### Finding the pressure that gives In2SbAs (P3m1) a target lattice parameter a

The target here is a lattice parameter a of 4.3977 Å for In2SbAs (P3m1), accepted within 0.0060 Å. Runs at different values of the pressure are calculated with PET-OMAD-S in UPET 0.3.1 until one meets it. Runs are available only at the following settings: 0, 1.5, 3 and 4.5 GPa.

The starting point is 0 GPa, and the result there is 4.4439 Å.

So far the value is too high. It is known that pressure usually shortens the lattice parameters, and this points to 1.5 GPa as the next setting. The run there returns 4.3958 Å. The run at 1.5 GPa gives 4.3958 Å, which meets the target of 4.3977 Å. The search took two runs.